We search for the thickness of a film with (110) faces that brings the band gap of BeO (P4_2/mnm) to 5.105 eV ± 0.020 eV. All runs use PBE in VASP. The geometries used here come from a prior PBEsol relaxation. Calculations can be done at 4.9, 8.2, 11.4 and 14.7 Å only.

First run: 14.7 Å, giving 5.464 eV. The first run was at an end of the available range, and the result came out too high. This leaves settings on one side only. The next choice is 8.2 Å, which gives 5.348 eV.

The direction was right, the step too short. We continue to 4.9 Å and get 5.106 eV. This lies within the tolerance. The search stops here, after three runs.